# Locating a target volume per atom within crystals of space group Fmmm

From a set of 10 crystals of space group Fmmm, a crystal with a volume per atom of 17.34 Å³, within 0.60 Å³, is to be found by successive r2SCAN calculations with GPAW 26.7.0.

The mean atomic mass of each candidate, known beforehand, is listed below.

| candidate | mean atomic mass (u) |
|---|---|
| Al2TeS | 53.4 |
| In2TeS | 97.3 |
| GeSn | 95.7 |
| HfTi7Si8 | 46.1 |
| FeCoB | 41.9 |
| Cs2Pd3Se4 | 100.1 |
| Ga2TeS | 74.8 |
| GaInTeSe | 97.8 |
| ScNbSi | 55.3 |
| Cs2PdPt2Se4 | 119.8 |

Among crystals of space group Fmmm, a larger volume per atom has mostly been found together with a higher mean atomic mass in earlier work. The selection is guided accordingly. A value of 8.88 Å³ is obtained for FeCoB, the first candidate. A higher mean atomic mass is sought next because the value is too low, and Ga2TeS, with a mean atomic mass of 74.8 u, gives 25.31 Å³. Linear estimation based on the last two results indicates a mean atomic mass of roughly 58.8 u. The candidate nearest to this, ScNbSi at 55.3 u, results in 17.64 Å³. With this value, the target of 17.34 Å³ is reached, and this crystal was taken as the answer after three runs.